Calculations with SevenNet-0+D3(BJ) in SevenNet search 13 crystals that contain chlorine for a formation energy of -0.81 eV/atom, within 0.04 eV/atom. One candidate is calculated at a time. The table lists the candidates with their known mean atomic mass.

| candidate | structure | mean atomic mass (u) |
|---|---|---|
| ZrNCl | R-3m | 47 |
| Hg3PClO4 | P2_13 | 81 |
| ZrCl4 | P2/c | 47 |
| Cs2AlInCl6 | Fm-3m | 62 |
| TiSnN2Cl2 | Pmm2 | 44 |
| Cs2InAgCl6 | Fm-3m | 70 |
| BiClO | P4/nmm | 87 |
| Rb2K3Cl5 | C2/m | 47 |
| HfCl4 | P2/c | 64 |
| Hf2Ti2BrN4Cl3 | Pm | 58 |
| BiSCl | Pnma | 92 |
| Cs2Cu2Br3Cl3 | Cm | 74 |
| CaCdCl4 | C2/m | 49 |

The search was guided by earlier results for crystals that contain chlorine. In these, the formation energy is mostly higher where the mean atomic mass is higher.

The search starts with Hf2Ti2BrN4Cl3. The result is -1.80 eV/atom.

The result is too low. The next crystal, BiSCl, has a higher mean atomic mass of 92 u. It yields -0.83 eV/atom.

This is the crystal that was looked for. No further crystals were checked.